Looking among crystals of space group Cm that contain lead for a given longitudinal speed of sound

Question: which of the 11 crystals of space group Cm that contain lead has a longitudinal speed of sound of 3.459 km/s, within 0.060 km/s? I calculate the longitudinal speed of sound with PET-OMAD-S in UPET, one candidate at a time. The mean atomic mass is already known for every candidate:

```
candidate      mean atomic mass (u)
SiGe2Pb                          95
Ge2Pb2C                         114
Si3Ge5SnPb                       77
Ge9Pb                            86
Sn5Pb5Te4S6                     117
Cd3Pb9Te6SeS5                   134
Si3GeSnPb3                      112
Ge7Sn3Pb2                       107
Si4GePb2C5                       55
CdPb4Te2Se3                     143
Si4GeSn2PbC4                     56
```

For crystals of space group Cm that contain lead, earlier results suggest that the longitudinal speed of sound is mostly lower where the mean atomic mass is higher. I pick candidates on that basis.

The first crystal I calculate is Si3GeSnPb3, with a longitudinal speed of sound of 3.353 km/s. Since the value is too low, I pick Ge7Sn3Pb2, whose mean atomic mass is lower at 107 u. Result: 3.464 km/s. Ge7Sn3Pb2 meets the target with 3.464 km/s, after two runs.